At which share of Mg replaced by Cd does the lattice parameter c of Mg5ZnO6 (C2/m) reach 6.3804 Å? We allow a tolerance of 0.0300 Å and find the answer with MACE-MPA-0 calculations in MACE 0.3.16. We cannot choose any setting we like here. The only ones we can run are 0, 40, 60, 80 and 100 %.

As a starting point we choose 80 %, and the calculation gives 6.5733 Å.

So far the value is too high. To learn which way to move, we need a second point, and we take it at 60 %. The result is 6.4502 Å.

If we draw a straight line through the last two results, it meets the target at roughly 49 %. We take the closest available setting, 40 %, and get 6.3648 Å.

That result lies within the tolerance, and we can stop here. The search took three runs.